Task: find the isotropic strain that gave ZnS (zinc blende) a band gap of 1.87 eV, to within 0.02 eV. The calculations were done with LDA in the unnamed code. Calculations were limited to the settings -3, -2.5, -2, -1.5, -1, -0.5, 0, +0.5, +1, +1.5, +2, +2.5 and +3 %.

A first run was made at 0 %. It gave 2.13 eV.

Too high, but one run alone did not reveal which way to move. A run at −2.5 % followed and gave 2.47 eV.

According to a straight line through the two latest points, the target lay near +1.91 %. A run at +2 %, as close to this as possible, gave 1.86 eV.

The result was close enough to 1.87 eV, within the tolerance, and the search stopped here.